## A search of crystals of space group P4mm for a given band gap

This experiment searches 12 crystals of space group P4mm for a band gap of 1.546 eV, allowing 0.100 eV either way. Each candidate is calculated separately with PBE+D3(BJ), using VASP 6.6.1. For each candidate, the table lists the formation energy obtained in earlier calculations.

| candidate | formation energy (eV/atom) |
|---|---|
| LuScI2O2 | -2.8314 |
| LuScBr2O2 | -2.9971 |
| In2IBrO2 | -1.1278 |
| InCuCl2F2 | -1.2769 |
| InAgO2 | -0.5640 |
| KYScTaO6 | -3.0974 |
| AgSbBr2F2 | -1.2836 |
| MgPbO2 | -1.6884 |
| KYTaInO6 | -2.5594 |
| LuScCl2O2 | -3.0875 |
| Au2ICl | 0.0138 |
| In2SbP | 0.0981 |

In earlier results for crystals of space group P4mm, those with a higher formation energy mostly had a smaller band gap. This trend is used to decide which candidate to try next.

The first candidate is In2IBrO2, with a band gap of 0.000 eV. The value is too low, so the search turns to a lower formation energy: KYTaInO6, at -2.5594 eV/atom, gives 2.150 eV. The value is too high, so the search turns to a higher formation energy: MgPbO2, at -1.6884 eV/atom, gives 1.658 eV. A straight line through the last two results puts the target at a formation energy of about -1.4901 eV/atom. Of the remaining candidates, AgSbBr2F2 comes nearest (-1.2836 eV/atom), and it gives 0.000 eV. The search is concluded at this step. Given the rule that guided it and the values obtained, the formation energy sought lies between -1.6884 eV/atom and -1.2836 eV/atom. Among the candidates that have not been tried, there is none in this range. For comparison, the closest result was that of MgPbO2, at 1.658 eV, after four runs in total.